### Looking through crystals that contain barium for a given Young's modulus

Among 13 crystals that contain barium, we want the one that reaches a Young's modulus of 178.57 GPa, within 7.00 GPa. We compute the Young's modulus with SevenNet-l3i5 in SevenNet, one crystal after another. We know the formation energy of every candidate from earlier calculations. The table shows them.

```
candidate      structure  formation energy (eV/atom)
BaRu2SnO6         P4/mmm                     -1.2600
Ba3Zr2SnO9         P-3m1                     -2.9009
BaZr2PbO6           Pmm2                     -2.8244
BaNa4SrCd2Sb4         Pm                     -0.6300
Ba2NbRuO6          Fm-3m                     -2.3420
BaPbSO5               Cm                     -1.9017
BaTaPO2           P4/mmm                     -1.9574
Ba2NbBiO6         P4/mmm                     -2.2999
Ba3ZrSn2O9        P4/mmm                     -2.5406
BaSrZnP2          Cmc2_1                     -0.9557
Ba2ZrPbO6          Fm-3m                     -2.4742
Ba2CaTa3O9         P-3m1                     -2.8282
Ba2TiTaO6          Fm-3m                     -3.0178
```

Here the formation energy helps us. For crystals that contain barium, earlier results show that a higher formation energy mostly means a lower Young's modulus, so we pick candidates accordingly. We begin with Ba2TiTaO6 and get 200.67 GPa. Too high. We move to a higher formation energy and take Ba2CaTa3O9, whose formation energy is -2.8282 eV/atom. It gives 176.29 GPa. This crystal fits 178.57 GPa, and the search ends here after two runs.